### Selecting from crystals that contain copper a crystal with a chosen maximum zone-centre phonon frequency without LO shift

We now seek, among 15 crystals that contain copper, a crystal with a maximum zone-centre phonon frequency without LO shift of 485.23 cm⁻¹, allowing 20.00 cm⁻¹. The maximum zone-centre phonon frequency without LO shift is obtained with AM05 in SIESTA 5.4.2 for one candidate after another.

Previous calculations provide the mean nearest-neighbour distance for all candidates. They are shown in the table that follows.

\begin{tabular}{lrr}
\hline
candidate & structure & mean nearest-neighbour distance (Å) \\
\hline
GaCu3N & Pm-3m & 2.127 \\
In2Cu & antifluorite & 2.719 \\
CuInS2 & I-42d & 2.354 \\
YCu & CsCl type & 2.949 \\
CuAgCl2 & P3m1 & 2.376 \\
ZnAl4Cu & I422 & 2.551 \\
Cu3AgO2 & R-3m & 1.895 \\
CuCl & wurtzite & 2.305 \\
CuI & wurtzite & 2.610 \\
Cu2PbS2 & I4/mmm & 2.532 \\
Ba2CuClO2 & R-3m & 2.308 \\
SrCu2S2 & I4/mmm & 2.526 \\
Cu3SbS4 & I-42m & 2.304 \\
Cu3N & ReO3 type & 1.893 \\
Cu3Ag & Cu3Au type & 2.618 \\
\hline
\end{tabular}

In earlier results for crystals that contain copper, the crystals whose mean nearest-neighbour distance is larger mostly have a maximum zone-centre phonon frequency without LO shift that is lower. This trend guides the choice.

The first candidate is Cu3N, whose maximum zone-centre phonon frequency without LO shift comes out as 676.50 cm⁻¹.

To bring the value down, we move to a larger mean nearest-neighbour distance and take GaCu3N, at 2.127 Å. The calculation gives 530.56 cm⁻¹.

A linear estimate from the last two results places the target near a mean nearest-neighbour distance of 2.200 Å. The closest candidate left is Cu3SbS4, with 2.304 Å. It yields 308.07 cm⁻¹.

The search therefore finishes without finding the crystal it was meant to find. From the values obtained and the rule behind the choice of candidates, one expects that crystal to have a mean nearest-neighbour distance in the range from 2.127 Å to 2.304 Å. The candidates still untried all lie outside this range. The closest value seen so far is 530.56 cm⁻¹, obtained for GaCu3N.